### The density of crystals that contain palladium and the search for a given value

I searched 12 crystals that contain palladium for a density of 6.943 g/cm³, allowing 0.400 g/cm³. The calculations were made with PBE in the unnamed plane-wave code, one candidate after another.

Each candidate's mean atomic mass, known in advance, is given below:

\begin{tabular}{lr}
\hline
candidate & mean atomic mass (u) \\
\hline
ZnPd4F3 (Cmmm) & 68.51 \\
Zr2Pd2Se (P6/mmm) & 94.85 \\
Al4NiPd3 (Im-3m) & 60.74 \\
NiPdIrWMo (P-3m1) & 127.42 \\
Ag2PdS2 (I-4m2) & 77.26 \\
Pd2F (P6/mmm) & 77.28 \\
NbPdSe3 (P-6m2) & 87.25 \\
Al3Pd2Si (P4/mmm) & 53.65 \\
Pd3F7 (Cmmm) & 45.22 \\
CaLu2Pd3C3 (P6/mmm) & 82.81 \\
NiPdIrWMo (P3m1) & 127.42 \\
TiCd3Pd (P6\_3/mmc) & 98.30 \\
\hline
\end{tabular}

The search was guided by a trend seen in earlier results for crystals that contain palladium, namely that a higher mean atomic mass mostly comes with a higher density. For NiPdIrWMo (P-3m1), the first candidate, the result was 14.452 g/cm³. That is too high, so I took a crystal with a lower mean atomic mass next: ZnPd4F3, with a mean atomic mass of 68.51 u. It gave 7.606 g/cm³. On a straight line through the two latest results, the target corresponds to a mean atomic mass of about 62.80 u. Among the remaining crystals, Al4NiPd3 is closest at 60.74 u. It gave 7.194 g/cm³. The search can stop here, as this crystal matches the target value, 6.943 g/cm³.